We want to find, among 13 crystals that contain titanium, one whose elastic constant C33 is 448.28 GPa to within 10.00 GPa. Each candidate is calculated in turn with PET-OMat-S in UPET. The table below collects the mean nearest-neighbour distance for every candidate, taken from earlier calculations.

```
candidate    structure  mean nearest-neighbour distance (Å)
Ti6AlBSb           P-6                               2.5565
Ti3Co3SiGe2      P-62m                               2.4461
Ti2Si3C5          P3m1                               1.9315
Ti3Co3Si2Ge        P-6                               2.4250
TiTaAl3Ni3         R3m                               2.5073
ZrTi4N5           R-3m                               2.1505
Ti2CoCu         P4/nmm                               2.5520
Mg2TiGeO6           R3                               1.9190
Ti3V2C2N3          R3m                               2.0941
Zr2TiMoN4         P3m1                               2.2335
HfTi2RuO8         P422                               1.9593
TiNbAl2Cu4      P4/mmm                               2.6066
TiTaC             P3m1                               2.1551
```

To pick candidates, we rely on what earlier results for crystals that contain titanium show: those with a larger mean nearest-neighbour distance mostly have a lower elastic constant C33. A first calculation for TiTaC gives an elastic constant C33 of 362.97 GPa. Below target. The next choice is HfTi2RuO8, with a smaller mean nearest-neighbour distance of 1.9593 Å. Its result is 476.41 GPa. That is too high, so a crystal with a larger mean nearest-neighbour distance is next: Ti3V2C2N3, whose mean nearest-neighbour distance is 2.0941 Å. It gives 452.68 GPa. With this result the search is complete, as this crystal is the one we set out to find.